For ZrHf2TiN4 (C2/m), we look for the biaxial strain in the (100) plane that gives a volume per atom of 11.70 Å³ within 0.04 Å³. The volume per atom is calculated with PET-MAD-S 1.6, using UPET. Runs can be done at -3, -1.5, 0, +1.5 and +3 %, and at no other setting.

At 0 %, the first run gives 11.30 Å³.

The next run uses +3 % and gives 11.70 Å³. This choice follows from two facts: the value so far is too low, and stretching a crystal usually gives it more volume.

This is within the tolerance, so the search ends.